Problem: find the biaxial strain in the (001) plane for which the mean nearest-neighbour distance of Zr3HfIn6Au6 (I-42m) equals 2.9902 Å within a tolerance of 0.0030 Å. Calculations use r2SCAN in the unnamed plane-wave code. Consider only -2.4, -1.6, -0.8 and 0 %, since runs at any other setting are not possible here.

Start with 0 %. The result is 3.0114 Å. With the value too high, the next setting is chosen on the side indicated by the fact that stretching a crystal usually moves its atoms apart. This is −0.8 %, and the result is 2.9889 Å. The tolerance is satisfied, and the search is complete. Interpolated between the runs, the setting for exactly 2.9902 Å is about −0.754 %.